Finding the isotropic strain at which ZnS (zinc blende) reaches a target band gap

The question is at what isotropic strain the band gap of ZnS (zinc blende) equals 3.14 eV, give or take 0.02 eV. Each run is an r2SCAN calculation in the unnamed plane-wave code. The available settings are -3, -2.5, -2, -1.5, -1, -0.5 and 0 %, and no others.

We start at 0 % and get 2.70 eV. Too low on the first run, at the edge of the range. Only one direction is left to search. With -1.5 %, the result is 2.91 eV.

A linear estimate from the last two points puts the target near -3.14 %. We run the closest available setting, -3 %, and get 3.13 eV. That matches 3.14 eV within the tolerance, so no more runs are needed.